# The minimum direct gap of YScInN3 (Imm2) as a function of strain along [001] under uniaxial stress

At which strain along [001] under uniaxial stress does YScInN3 (Imm2) reach a minimum direct gap of 1.48 eV, within 0.01 eV? We answer this with PBEsol calculations in GPAW. Runs can only be done at -1.5, -0.75, 0, +0.75 and +1.5 %.

First, at +1.5 %: 1.34 eV. Since the opening run used a limiting setting and its value was too low, only one side is left to try. Running 0 % next gives 1.47 eV. This lies within the tolerance of the target, so the search ends after two runs.